Screening films with (110) faces that contain antimony by work function

The task: find, among 8 films with (110) faces that contain antimony, a crystal whose work function equals 4.73 eV to within 0.05 eV. r2SCAN calculations in VASP handle one candidate at a time. For each candidate, the table gives the mean nearest-neighbour distance known from earlier calculations.

```
candidate    crystal structure                   film  mean nearest-neighbour distance (Å)
BSb(110)           zinc blende                  5.5 Å                               2.2497
ScNiSb(110)       half-Heusler                  6.4 Å                               2.5471
ZrCoSb(110)       half-Heusler                  6.5 Å                               2.5334
NbFeSb(110)       half-Heusler                 10.4 Å                               2.4706
TaFeSb(110)       half-Heusler                 10.4 Å                               2.4836
SbO2(110)                 C2/c                  7.9 Å                               1.9554
MgCuSb(110)       half-Heusler                  4.4 Å                               2.5462
Al2SbN(110)                  –  9 Å, N at the surface                               2.1526
```

To choose candidates, we use a trend from earlier results: among films with (110) faces that contain antimony, a larger mean nearest-neighbour distance mostly comes with a smaller work function.

The first candidate is ScNiSb(110), and its work function comes out as 3.95 eV. We need a smaller mean nearest-neighbour distance and take BSb(110), with 2.2497 Å. It returns 5.25 eV. We need a larger mean nearest-neighbour distance and take NbFeSb(110), with 2.4706 Å. It returns 4.09 eV. The search uses three runs in total. Its results and its guiding rule narrow the mean nearest-neighbour distance down to the range between 2.2497 Å and 2.4706 Å. The list of untried candidates contains nothing in that range, so we end the search with BSb(110) as the closest case, at 5.25 eV.